Find the strain along [11-20] under uniaxial stress at which Zn3Be2SeS4 (R3m) has a band gap of 2.60 eV, within 0.01 eV. The runs use PBEsol in VASP. We may compute the crystal at 0, +0.8, +1.6 and +2.4 % and at no other setting.

A first run at 0 % yields 2.71 eV.

Since the first run sat at the end of the range and came out too high, the search can move in one direction only. Step: +1.6 %, giving 2.64 eV.

A straight line through the last two runs reaches the target at about +2.51 %. The nearest available setting is +2.4 %, which gives 2.60 eV.

Close enough to 2.60 eV, within the tolerance. Done.